### Search for the pressure that gives CaZrO3 (cubic perovskite) the wanted lattice parameter a

At which pressure does the lattice parameter a of CaZrO3 (cubic perovskite) reach 4.0844 Å, within 0.0020 Å? This was determined with PBEsol calculations in the unnamed code. At 0, 1.5, 3 and 6 GPa, and at no other setting, runs could be performed.

Starting at 6 GPa, the calculation yields 4.0523 Å. It is known that pressure usually shortens the lattice parameters. With the current value too low, 3 GPa is chosen next and yields 4.0742 Å. A straight line through the last two runs reaches the target at about 1.6 GPa. The nearest available setting is 1.5 GPa, which gives 4.0858 Å. This lies within the tolerance, so the search ends here.